Among 9 crystals of 5 elements, we look for one whose band gap comes to 2.93 eV within 0.10 eV, calculating the band gap with r2SCAN in GPAW for one candidate after another. As a starting point, the following table lists the formation energy for each candidate, as known from earlier calculations.

```
candidate,formation energy (eV/atom)
ZrTiSnPb3O9 (Pm),-2.275
Sn2Pb2TeSe2S (P4/mmm),-0.457
Cs2SnPbBr4Cl2 (I4/mmm),-1.591
ZnBe5Cd3Hg3S12 (P31m),-0.736
Al8SbAs4PN2 (Fmm2),-0.546
Al2GaInTe3Se (Immm),-0.297
BaMgCdTeO6 (F-43m),-1.982
NaCdCO3F (P-6m2),-1.843
SnP2H5CI3 (Amm2),-0.011
```

Earlier results for crystals of 5 elements show that those with a higher formation energy mostly have a smaller band gap. This guides the choice among the candidates. For the first candidate, SnP2H5CI3, the band gap is found to be 1.32 eV. To raise the result, a crystal with a lower formation energy is chosen, namely Cs2SnPbBr4Cl2 at −1.591 eV/atom, and it yields 1.28 eV. The result for Cs2SnPbBr4Cl2 has moved away from the target, against the rule of thumb, so the formation energy cannot be all that counts. The search nevertheless goes on. To raise the result, a crystal with a lower formation energy is chosen, namely ZrTiSnPb3O9 at −2.275 eV/atom, and it yields 2.97 eV. This is the crystal that was sought, and the search ends here.